Task: find the share of Pd replaced by Li at which the density of Pd2Pt3 (R-3m) reaches 15.208 g/cm³, within 0.200 g/cm³. Calculations use PBEsol in VASP 6.6.1. Only 0, 25, 50, 75 and 100 % are available as settings for the runs.

Run 1 at 100 %: 14.401 g/cm³. With 50 %, the next run gives 16.247 g/cm³. This follows from the first run, which used the outermost setting and returned a value that was too low, so only one side of the range was left to search. A straight line through the last two runs reaches the target at about 78 %. The nearest available setting, 75 %, gives 15.289 g/cm³. The search ends here, since the result is close enough to the target. Total: three runs.